For Li4Fe3MoP4 (Amm2), I searched for the biaxial strain in the (100) plane that brings the mean nearest-neighbour distance to 2.36 Å ± 0.01 Å. All runs used SevenNet-l3i5 in SevenNet 0.13.0. I can only run calculations at the following settings: -3, -2, -1 and 0 %.

I started at 0 % and obtained 2.38 Å. At this point the result is too high. I know that stretching a crystal usually moves its atoms apart, so the next setting to try is -1 %. It gave 2.36 Å. The result lies within the tolerance of the target, so no further runs are needed.